# Selecting among crystals that contain calcium by elastic constant C33

The question here is which of 14 crystals that contain calcium has an elastic constant C33 of 127 GPa, within 6 GPa, with the elastic constant C33 calculated for one candidate at a time at the r2SCAN level in VASP 6.6.1. As a starting point, the volume per atom of every candidate is available from earlier calculations, and these values are given in the following table.

| candidate | volume per atom (Å³) |
|---|---|
| CaMgH4 (P4/mmm) | 10.8 |
| SrCaS2 (P4/mmm) | 25.5 |
| Ca4As2O (I4/mmm) | 22.8 |
| Ca4P2O (I4/mmm) | 21.8 |
| CaSnO3 (R-3) | 13.5 |
| CaCu2S2 (I4/mmm) | 16.7 |
| BaCaZr2O6 (P4/mmm) | 14.4 |
| Ca2InAgSe4 (I-42m) | 31.7 |
| CaMg2Sb2 (P-3m1) | 28.5 |
| CaAs2C (R-3m) | 30.0 |
| CaCd2P2 (P-3m1) | 22.5 |
| Ca4Bi2O (I4/mmm) | 26.6 |
| CaCN2 (R-3m) | 14.6 |
| CaMg2As2 (P-3m1) | 23.3 |

For crystals that contain calcium, earlier results show that the volume per atom and the elastic constant C33 mostly move in opposite directions, with a larger volume per atom usually coinciding with a lower elastic constant C33, and the search made use of this.

Ca4As2O is taken as the first candidate and yields 119 GPa. The value lies below the target, which points to a candidate whose volume per atom is smaller. For Ca4P2O, with 21.8 Å³, the result is 131 GPa. This crystal is therefore the one that was sought, and the search ended there.